Selecting from crystals that contain titanium by mean nearest-neighbour distance

This search aimed to find, among 9 crystals that contain titanium, one whose mean nearest-neighbour distance came within 0.0300 Å of 2.1945 Å. Each candidate was calculated in turn with PBEsol using Quantum ESPRESSO. The table below gives the mean atomic mass of every candidate, which was known beforehand.

```
candidate	structure	mean atomic mass (u)
TiCuAgW	P4mm	100.8
TiTaN2	P-6	64.2
HfTi2MoN2	Imm2	66.4
Ti2GaB	P6_3/mmc	44.1
Ti2TaNbN4	R3m	53.2
MgZrTiO5	Cmc2_1	30.4
Ti2Ag	I4/mmm	67.9
Zr3Ti2Ge3	P6_3/mcm	73.4
Ti4TaC5	R-3m	43.2
```

Among crystals that contain titanium, earlier results had shown that a higher mean atomic mass was mostly accompanied by a larger mean nearest-neighbour distance. I used this to choose the next candidate.

First, MgZrTiO5 was calculated, with a result of 1.9449 Å. The result was too low. A candidate with a higher mean atomic mass was therefore chosen, Ti2GaB at 44.1 u, and it gave 2.3399 Å. Based on a linear estimate from the last two results, the target corresponded to a mean atomic mass of about 39.1 u. Next came Ti4TaC5, the nearest remaining candidate (43.2 u), which gave 2.1559 Å. No candidate was found to meet the requirement. From the computed values and the search rule, the mean atomic mass of the wanted crystal was expected to lie between 43.2 u and 44.1 u. None of the candidates not yet calculated fell there. The best result remained 2.1559 Å, obtained for Ti4TaC5, after three runs in total.